## Selection of crystals that contain silicon with a given band gap

The aim is to find, among 11 crystals that contain silicon, one with a band gap of 7.467 eV within 0.200 eV. Candidates are calculated one after the other with mBJ in VASP 6.6.1. The geometries were taken from an earlier relaxation with PBEsol. The following table lists the mean atomic mass of each candidate, which is already available.

```
candidate,structure,mean atomic mass (u)
Ge2SiN4,R3m,32.77
ZrSiN2O,Cm,32.66
Li2SiO3,Cmc2_1,14.99
ZrSiO4,Pmmm,30.55
Si3Ge2SnN8,Pm,32.88
MgSiSe3,R-3,57.86
SiO2,C222_1,20.03
Si8GeSnC10,Pm,26.81
ZrSi2GeO8,P1,29.00
SiGeO4,P6_3mc,27.45
SiGeO4,C222_1,27.45
```

Among crystals that contain silicon, a higher mean atomic mass has mostly gone with a smaller band gap in earlier results, and the search uses this as a guide.

Starting with MgSiSe3, the result is 1.380 eV. The value is too low, so we turn to Ge2SiN4, whose mean atomic mass is lower at 32.77 u. Its result is 3.342 eV. This lies below the target. With its lower mean atomic mass of 14.99 u, Li2SiO3 is calculated next and gives 7.554 eV. This crystal meets the target of 7.467 eV within the tolerance, and the search stops.